To find the strain along [111] under uniaxial stress at which CaSO4 (F-43m) attains a uniaxial stress of 0.38 GPa, within 0.03 GPa, we performed a series of PBEsol+D3(BJ) calculations with SIESTA. Since runs are possible only at -2, -1, +1 and +2 %, the answer is restricted to these values.

The search started from +1 %, which gives a value of 0.18 GPa. It is known that more stretching needs more tensile stress. As the current result was too low, this pointed to +2 % as the next setting, and the run there gave 0.37 GPa. The result is thus within the tolerance, and the search concluded after two runs in total.